Search over pressure for a target lattice parameter c of KLiTa2O6 (R32)

For KLiTa2O6 (R32), the pressure was sought at which the lattice parameter c equalled 13.90 Å to within 0.01 Å. The lattice parameter c was calculated with SevenNet-0 using SevenNet 0.13.0. Only the settings 0, 2, 4 and 8 GPa were accessible to the calculations.

At 8 GPa, the initial calculation yielded 13.74 Å.

The current value was too low, and because pressure usually shortens the lattice parameters, the search turned to the side this implied. At 2 GPa the result was 13.87 Å.

From a linear estimate based on the last two runs, the target was expected at about 0.6 GPa. The next run, at 0 GPa, gave 13.91 Å.

The value was within the tolerance, so the search concluded after three runs.